This search looks for the biaxial strain in the (001) plane that gives Si3Ge2SnN8 (Pm) a minimum direct gap of 2.229 eV, within 0.020 eV. Each run is a calculation with LDA in GPAW. The geometries used here were relaxed in advance with PBEsol. The calculations could be run only at 0, +1.2, +2.4 and +3.6 %.

At 0 %, the first calculation yields 2.600 eV.

Starting at one end of the range gave a value above the target. The search can now only go in one direction. It continues with +2.4 %. The result there is 2.388 eV.

A linear estimate from the last two runs puts the target near +4.2 %. We run at +3.6 %, the nearest setting. The result is 2.241 eV.

That is within the tolerance, so the search ends here.